At what pressure does Ca2PI (R-3m) reach a lattice thermal conductivity at 300 K of 2.41 W/(m K), within 0.20 W/(m K)? To find out, I run calculations with PBEsol in Quantum ESPRESSO 7.5. The calculations can be set up at 0, 2, 4 and 8 GPa, and at no other settings.

I start at 2 GPa, which gives 3.46 W/(m K).

Too high so far. Since a single run gives no direction, a second one follows at 0 GPa, with 2.50 W/(m K). This lies within the tolerance of the target, so the search ends here.